The biaxial strain in the (110) plane is sought at which GaAs (zinc blende) has a band gap of 1.051 eV (tolerance 0.010 eV). Runs are done with r2SCAN+D3(BJ) in GPAW. Relaxation of the structures had been done separately with r2SCAN. The available settings are limited to -1, 0, +1 and +2 %, and no runs are possible in between.

Starting at 0 %, the result is 1.013 eV.

This is too low, and the direction is not yet known. A second run at -1 % gives 1.080 eV.

No available setting meets the target. Settings -1 % and 0 % are adjacent and bracket 1.051 eV, yet both miss it by more than the tolerance. Closest result: -1 %, with 1.080 eV. A straight line between the two results crosses the target near -0.6 %.